Here is a search problem. Which of these 10 crystals that contain magnesium has an effective hole mass of 0.42 mₑ to within 0.08 mₑ? We answer it with SIESTA at the PBE level, one candidate after another. For each candidate, the band gap is known from earlier calculations and is shown in the table.

```
candidate    structure  band gap (eV)
MgZrB2O6           R-3            4.2
SrMgO4          P2_1/c            2.4
Mg2Cd2HgTe5       P3m1            0.6
Mg4TeSeS2         Imma            0.8
Mg2Hg3Te4Se       Imm2            0.5
MgZn2CdTe4          Pm            1.3
Mg3ZnHg2Te6       P3m1            0.8
MgHfO3            C2/m            4.2
MgZnSn2O6           R3            1.8
Mg2Pb2Te3Se       Fmm2            1.0
```

Among crystals that contain magnesium, a larger band gap has mostly gone with a larger effective hole mass in earlier results, which tells us where to look. We start with Mg3ZnHg2Te6, which gives 0.27 mₑ. Since the result is too low, Mg2Pb2Te3Se comes next. Its band gap of 1.0 eV is larger. The calculation gives 0.46 mₑ. This crystal fits the target, and the search is done.